We wish to determine the strain along [0001] under uniaxial stress for which Ga3InN4 (P3m1) has a minimum direct gap of 0.40 eV, allowing a tolerance of 0.01 eV. Each trial is a calculation with PBE, carried out in VASP. Calculations are available only at the following settings: -2.4, -1.6, -0.8 and 0 %.

The first run, at -0.8 %, gives 0.46 eV. The value exceeds the target, but one run does not tell us which way to proceed. We therefore try -1.6 %, which gives 0.51 eV. Drawing a straight line through the two most recent points, we expect the target at roughly +0.16 %. The closest setting we can use is 0 %. It gives 0.40 eV. The result is within the tolerance, so the target of 0.40 eV is met and no further runs are needed.